Searching crystals of space group I-42d that contain selenium for a chosen Grüneisen parameter

The question was which of 14 crystals of space group I-42d that contain selenium reaches a Grüneisen parameter of 0.752 within 0.020, and we answered it by calculating one candidate at a time with PBEsol in VASP. For each candidate the shear modulus is already known from earlier calculations:

```
candidate  shear modulus (GPa)
LiGaSe2                   17.0
InCuSe2                   22.5
GaAgSe2                   18.7
Mg2TeSe                   13.2
GeSe2                     11.2
GaCuSe2                   30.7
CuBSe2                    52.4
AlAgSe2                   18.3
LiTlSe2                   11.3
Cd2TeSe                   14.7
AlCuSe2                   29.5
Be2TeSe                   46.5
TlCuSe2                   18.9
SiSe2                     15.3
```

Earlier results for crystals of space group I-42d that contain selenium show that those with a higher shear modulus mostly have a larger Grüneisen parameter, which guides the choice among these candidates. Starting with Cd2TeSe, we obtain 0.455. This is too low, so we turned to a crystal with a higher shear modulus: GaCuSe2, whose shear modulus is 30.7 GPa, gives 0.901. The last two results, taken on a straight line, call for a shear modulus near 25.4 GPa, and the best match remaining, InCuSe2 with 22.5 GPa, gives 0.763. The result falls within the tolerance, so this is the crystal the search was looking for.